Selection by electron affinity within films that contain boron

Which of 11 films that contain boron has an electron affinity of 5.187 eV, to within 0.090 eV? To answer this, candidates are calculated one after another with PBE, using Quantum ESPRESSO 7.5. Prior to these calculations, the crystal structures had been relaxed with PBEsol.

Earlier calculations give the following values of the band gap for the candidates.

| candidate | crystal structure | film | band gap (eV) |
|---|---|---|---|
| BAs(110) | – | 14 Å, As at the surface | 0.32 |
| GaBP2(11-20) | P3m1 | 7.0 Å | 0.94 |
| BP(10-10) | wurtzite | 8.3 Å | 0.69 |
| In2BN3(110) | – | 11 Å, B at the surface | 0.15 |
| B6As(10-11) | R-3m | 9.7 Å | 0.20 |
| InBP2(11-20) | R3m | 7.3 Å | 0.58 |
| Al2BN3(10-10) | – | 8 Å, B at the surface | 3.32 |
| AlB2N3(100) | I-4m2 | 8.1 Å | 1.48 |
| BN(11-20) | wurtzite | 5.1 Å | 3.94 |
| VBS4(100) | I-4 | 5.0 Å | 0.49 |
| B3BiSbAs(11-20) | P3m1 | 7.3 Å | 0.21 |

Among films that contain boron, earlier results indicate that a larger band gap mostly goes with a smaller electron affinity. The selection of candidates is guided accordingly.

1. The search started from AlB2N3(100), for which the calculated electron affinity is 3.873 eV.
2. The last result is too low, so a crystal with a smaller band gap was taken next: In2BN3(110), with a band gap of 0.15 eV. It gave 5.822 eV.
3. A linear estimate from the last two results suggests a band gap of roughly 0.58 eV. The closest remaining candidate is InBP2(11-20), with 0.58 eV, whose calculation yielded 4.404 eV.
4. The last two results, taken on a straight line, point to a band gap of approximately 0.34 eV. This is best matched among the remaining crystals by BAs(110), with 0.32 eV. The result was 4.758 eV.
5. The result lies below the target. Accordingly, B6As(10-11) was selected, whose band gap of 0.20 eV is smaller. Its calculation yielded 5.209 eV.

This crystal is therefore the one sought, and the search is concluded after five runs.